Which of these 9 crystals of space group P-43m that contain sulfur has a bulk modulus of 55 GPa, within 1 GPa? The bulk modulus is calculated with Stillinger-Weber in LAMMPS, one candidate at a time.

The volume per atom of each candidate comes from earlier calculations and is collected in the following table.

| candidate | volume per atom (Å³) |
|---|---|
| Cd3HgS4 | 24.9 |
| CdHg3S4 | 25.1 |
| Zn4SeS3 | 20.8 |
| ZnCd3S4 | 23.5 |
| Cd4SeS3 | 25.5 |
| Cd4Te3S | 31.5 |
| Hg4Te3S | 31.3 |
| Zn3CdS4 | 21.1 |
| Hg4SeS3 | 25.8 |

The choice here is guided by earlier results for crystals of space group P-43m that contain sulfur, where a larger volume per atom has mostly come with a lower bulk modulus. First up is Zn3CdS4, with a result of 85 GPa. Too high. Moving to a larger volume per atom, the next choice is Hg4Te3S (31.3 Å³), which yields 47 GPa. That is below the target. Next comes Hg4SeS3, with a smaller volume per atom of 25.8 Å³, and it gives 64 GPa. After three runs, the search ends without a match. The results so far and the rule that guided the search point to a volume per atom between 25.8 Å³ and 31.3 Å³, but none of the untried candidates falls in that range. The closest result was that of Hg4Te3S, at 47 GPa.